Which of 11 crystals that contain caesium has a minimum direct gap of 1.112 eV, within 0.200 eV? To answer this, we run r2SCAN calculations in the unnamed plane-wave code, one candidate at a time. Earlier calculations give the formation energy of each candidate, as listed below.

\begin{tabular}{lrr}
\hline
candidate & structure & formation energy (eV/atom) \\
\hline
Cs2Pb2Br3Cl3 & P-4m2 & -1.6751 \\
Cs2LiLaI6 & Fm-3m & -1.8605 \\
CsCd4P3 & R-3m & -0.2981 \\
Cs2ZrCl6 & Fm-3m & -2.3348 \\
Cs4TlCl5 & I4 & -2.0285 \\
CsIBr2 & R-3m & -1.2752 \\
CsLiMoO4 & F-43m & -2.3247 \\
Cs2SnCl6 & Fm-3m & -1.8033 \\
Cs6InAs3 & P2\_1/m & -0.5789 \\
Cs2GePbCl6 & Fm-3m & -1.6390 \\
CsLiWO4 & F-43m & -2.4195 \\
\hline
\end{tabular}

Earlier results show a trend for crystals that contain caesium. When their formation energy is higher, their minimum direct gap is mostly smaller, so I let this guide the choice.

Our first calculation treats Cs2SnCl6 and gives a minimum direct gap of 3.192 eV. Since the last value is too high, the next candidate is Cs6InAs3, with a higher formation energy of -0.5789 eV/atom. We obtain 1.061 eV. The result falls within the tolerance, so this is the crystal the search is after.